The question was at which share of Cd replaced by Zn the band gap of CdSe (zinc blende) reached 0.699 eV, within 0.040 eV. We answered it with PBE+D3(BJ) calculations in SIESTA 5.4.2. Runs were possible only at 0, 25, 50, 75 and 100 %.

First we tried 25 %. That gave 0.861 eV. That was too high. One run did not show which way to go, so we tried 75 %. It gave 1.238 eV.

A linear estimate put the target at about 4 %. The next run used 0 %, the nearest setting. Result: 0.705 eV. The target was 0.699 eV, and this result fell within the tolerance. The search ended.

The table shows each run in turn, from the first to the last.

| share replaced (%) | band gap (eV) |
|---|---|
| 25 | 0.861 |
| 75 | 1.238 |
| 0 | 0.705 |